Which of the crystals of three elements has the wanted mean nearest-neighbour distance

The task is to find, among 10 crystals of three elements, one whose mean nearest-neighbour distance is 1.79 Å to within 0.04 Å. Each candidate is calculated separately with SevenNet-0+D3(BJ) in SevenNet 0.13.0.

The following table gives the known mean atomic mass for each candidate.

| candidate | mean atomic mass (u) |
|---|---|
| InAlSb2 (R3m) | 96.33 |
| Zn2SnO4 (spinel) | 44.78 |
| Ca3GeO (Imma) | 41.77 |
| ScInN2 (I4_1/amd) | 46.95 |
| Li6Hf2O7 (C2/c) | 34.04 |
| BaLiH3 (cubic perovskite) | 29.46 |
| GePbO4 (Cmmm) | 57.30 |
| V2ZnO6 (C2/m) | 29.25 |
| CdHg2Te3 (P3m1) | 149.40 |
| V4Cu2O11 (C2/m) | 29.81 |

Among crystals of three elements, a higher mean atomic mass mostly goes with a larger mean nearest-neighbour distance, according to earlier results. We use this to choose the next candidate.

1. The search starts with BaLiH3, which gives 2.14 Å.
2. The result is above the target. We therefore turn to a crystal with a lower mean atomic mass, namely V2ZnO6 (29.25 u), and obtain 1.77 Å.

This crystal meets the target of 1.79 Å within the tolerance, so it is the one we wanted.